The thickness of a film with (111) faces at which Al3Ag (Cu3Au type) has a work function of 4.31 eV (tolerance 0.01 eV) is determined from a series of PBEsol calculations with VASP. Calculations are available only at 4.7, 7, 9.3 and 11.6 Å.

An initial calculation at 11.6 Å gives 4.05 eV.
Run 1 was placed at a boundary setting and returned a value below the target. All remaining candidates lie on one side of it. The next run, at 9.3 Å, returned 4.12 eV.
Since the change was in the right sense but too small, 4.7 Å is tried next, giving 4.31 eV.
The deviation from the target 4.31 eV is within the tolerance, so the search stops here.